Control of the volume per atom of K2PtH6 (Fm-3m) by the biaxial strain in the (110) plane

At which biaxial strain in the (110) plane does the volume per atom of K2PtH6 (Fm-3m) reach 15.1 Å³, within 0.1 Å³? PET-OMat-S calculations in UPET 0.3.1 answer this. Calculations are available only at the following settings: -1.2, 0, +1.2 and +2.4 %.

The run at +2.4 % comes first and gives 15.9 Å³. It is known that stretching a crystal usually gives it more volume. As the value is too high, the search moves to +1.2 % and obtains 15.6 Å³. By a linear estimate, the target lies at about -0.8 %. The next run uses the nearest available setting, -1.2 %, and gives 15.1 Å³. With this value inside the tolerance, the search is complete after three runs.